A crystal with an ionisation energy of 6.46 eV, to within 0.09 eV, is to be found among 11 films with (001) faces. Each candidate is calculated in turn with LDA in GPAW 26.7.0. The structures used here were obtained beforehand by relaxation with r2SCAN. Values of the band gap from earlier calculations are given below for all candidates.

| candidate | crystal structure | film | band gap (eV) |
|---|---|---|---|
| MgC2(001) | I4/mmm | 16.9 Å | 1.868 |
| BaTeO3(001) | P2_1/m | 20.3 Å | 2.715 |
| SiO2(001) | rutile | 9.4 Å | 2.588 |
| CdSb(001) | Pbca | 8.5 Å | 0.750 |
| PbSe(001) | rock salt | 6.2 Å | 1.239 |
| Pb3TeSe2(001) | Immm | 19.8 Å | 0.199 |
| Si3Sn(001) | Cmcm | 6.0 Å, H-capped | 1.367 |
| HfO2(001) | P4_2/mnm | 9.6 Å | 3.873 |
| AgCl(001) | rock salt | 11.1 Å | 0.823 |
| Ta2O5(001) | C2/c | 8.0 Å | 2.873 |
| KSbS2(001) | C2/c | 14.6 Å | 1.248 |

The choice was guided by earlier results for films with (001) faces, in which the ionisation energy is mostly higher where the band gap is larger.

Pb3TeSe2(001) is calculated first. An ionisation energy of 4.72 eV is obtained. With the result too low, MgC2(001) is taken next, as its band gap of 1.868 eV is larger. It gives 6.96 eV. A straight line through the last two results puts the target at a band gap of about 1.495 eV. Of the remaining candidates, Si3Sn(001) comes closest (1.367 eV), and it gives 4.91 eV. The search was stopped after three runs. A band gap between 1.367 eV and 1.868 eV is expected for the wanted crystal, as inferred from the results collected and from the rule followed in the search. None of the candidates left untried lies in that interval. Of the crystals computed, MgC2(001) came closest, with 6.96 eV.